So for BeCd3Se2S2 (P3m1), we're looking for the biaxial strain in the (11-20) plane where the band gap comes out at 0.851 eV, within 0.004 eV. The runs are PBEsol, done in VASP 6.6.1. Runs are possible at -0.5, 0, +0.5 and +1 %. That's the full list.

First run: 0 %. Result: 0.844 eV.

That's too low. One run doesn't tell us which way to go. So we try +0.5 % next. It gives 0.781 eV.

Wrong direction. We turn around and try -0.5 %. Result: 0.853 eV.

Close enough to 0.851 eV. We can stop.